Co3IrSi3Ge (R3): the pressure required for a given density

The pressure at which the density of Co3IrSi3Ge (R3) reaches 9.49 g/cm³, within 0.02 g/cm³, was determined by calculations with PBEsol in VASP 6.6.1. Only 0, 2.5, 5, 7.5 and 10 GPa are available as settings for these runs.

A first run was made at 0 GPa and gave 9.39 g/cm³. Because the result so far was too low and pressure raises the density, 2.5 GPa was chosen next. It gave 9.49 g/cm³. This lies within the tolerance, and the search was stopped after two runs.